## Matching a set volume per atom within crystals of two elements

Question: which of 10 crystals of two elements has a volume per atom of 22.18 Å³, within 0.70 Å³? We calculate the volume per atom with r2SCAN+D4 in VASP, one candidate at a time.

The table lists the known mean atomic mass of each candidate.

```
candidate    structure  mean atomic mass (u)
PtSe2        CdI2 type                117.67
SnO2              Pnnm                 50.24
Ta2N         CdI2 type                125.30
PbSe         CsCl type                143.09
PtSe       zinc blende                137.03
Ti3In            Fm-3m                 64.61
NiO          rock salt                 37.35
BaO          rock salt                 76.66
YTe          rock salt                108.25
CO2              I-42d                 14.67
```

Earlier results on crystals of two elements link the two properties. Where the mean atomic mass is higher, the volume per atom is mostly larger as well, and this guides which candidate to try.

We start with Ta2N, which gives 13.34 Å³.

Too low. So next a crystal with a higher mean atomic mass: PbSe, whose mean atomic mass is 143.09 u. It gives 26.75 Å³.

A linear estimate puts the required mean atomic mass at about 137.03 u. Among the remaining crystals PtSe, at 137.03 u, is nearest. Its result is 22.25 Å³.

That settles it. This crystal is the one looked for.